Finding the strain along [001] under uniaxial stress that gives ZrMoSi4 (P2) the wanted volume per atom

We seek the strain along [001] under uniaxial stress at which ZrMoSi4 (P2) attains a volume per atom of 15.12 Å³ to within 0.01 Å³, determining it through SevenNet-l3i5 calculations in SevenNet. Calculations are available only at -1.6, -0.8, 0, +0.8 and +1.6 %, so the answer has to be drawn from these settings.

Starting at 0 %, one obtains 15.01 Å³.

The result so far was too low, and since stretching a crystal usually gives it more volume, the next run used +1.6 %, which gave 15.11 Å³.

The result is therefore close enough to the target, and the search concluded after two runs.